# A crystal with the wanted minimum direct gap among crystals of four elements

Question: which of 8 crystals of four elements has a minimum direct gap of 5.649 eV, within 0.100 eV? The minimum direct gap is calculated for one candidate at a time, with rMGGAC in VASP 6.6.1. The crystal structures were relaxed beforehand with r2SCAN. Already available for all candidates is the mean atomic mass:

| candidate | mean atomic mass (u) |
|---|---|
| GaCuHg2S4 (I-4) | 82.84 |
| Zr2SiGeO8 (I-4m2) | 34.26 |
| Ga4SbAsP2 (I-42m) | 67.19 |
| Al2CuPSe2 (I-4m2) | 51.07 |
| Y2CuPSe2 (I-4m2) | 71.71 |
| In4SbAsP2 (I-42m) | 89.74 |
| BeAl2SiAs4 (I-42m) | 48.84 |
| BeAl2SiN4 (I-42m) | 18.39 |

For crystals of four elements, earlier results link a higher mean atomic mass with a smaller minimum direct gap in most cases. Candidates are picked with this in mind.

Beginning with In4SbAsP2 gives 1.152 eV. The result lies below the target. The next candidate therefore has a lower mean atomic mass: Zr2SiGeO8, at 34.26 u, which gives 5.612 eV. That matches. Search done after two runs.